## Finding the biaxial strain in the (11-20) plane that gives LiTaO3 (R3c) a chosen band gap

Which biaxial strain in the (11-20) plane gives LiTaO3 (R3c) a band gap of 3.84 eV within 0.02 eV? Runs with PBEsol in Quantum ESPRESSO 7.5 answer this. Only the settings -2.4, -1.2, 0, +1.2 and +2.4 % are available for runs.

First run at 0 % gives 3.75 eV. The result is too low, but a single run does not give the direction. At +2.4 %: 3.55 eV. A straight line through the last two runs reaches the target at about −1.1 %. The nearest available setting, −1.2 %, gives 3.78 eV. By a straight line through the last two runs, the target lies at about −2.1 %. Run at −2.4 %, the nearest available: 3.85 eV. That matches 3.84 eV within tolerance, and the search stops here, after four runs.